Tuning the maximum zone-centre phonon frequency without LO shift of TlBr (single layer) by biaxial strain in its plane

The aim is to find the biaxial strain in its plane at which TlBr (single layer) has a maximum zone-centre phonon frequency without LO shift of 111.85 cm⁻¹ to within 0.40 cm⁻¹. Each run is a PBE calculation in Quantum ESPRESSO. No settings other than 0, +0.8, +1.6 and +3.2 % can be run.

The first run, at 0 %, gives 106.44 cm⁻¹. At the end of the range, the first run fell short of the target. That leaves the settings on one side only. With +0.8 %, the result is 109.78 cm⁻¹. A straight line through the two latest results crosses the target at roughly +1.30 %. With +1.6 % as the nearest available setting, the run gives 111.59 cm⁻¹. The tolerance is met, and the search concludes.